Here the question is which of 11 crystals of the NiAs type reaches a mean nearest-neighbour distance of 2.67 Å, give or take 0.03 Å. The mean nearest-neighbour distance is computed for one candidate at a time, with r2SCAN+SOC in the unnamed code. The table gives the known mean atomic mass of every candidate.

| candidate | mean atomic mass (u) |
|---|---|
| AgSn | 113.29 |
| CuSn | 91.13 |
| NbPt | 143.99 |
| ZrSe | 85.10 |
| AuSn | 157.84 |
| NbRh | 97.91 |
| MoN | 54.98 |
| CoTe | 93.27 |
| AuPb | 202.08 |
| NbCu | 78.23 |
| TaN | 97.48 |

Among crystals of the NiAs type, a higher mean atomic mass has mostly gone with a larger mean nearest-neighbour distance in earlier results. This guides which candidate to try next.

We start with TaN, which gives 2.21 Å.

This is too low, so we move to a crystal with a higher mean atomic mass: AuSn, with 157.84 u. It gives 2.83 Å.

From a straight line through the two most recent results, the target corresponds to a mean atomic mass of about 142.26 u. The closest remaining crystal is NbPt (143.99 u), with a result of 2.68 Å.

This crystal therefore meets the target of 2.67 Å, and the search is complete.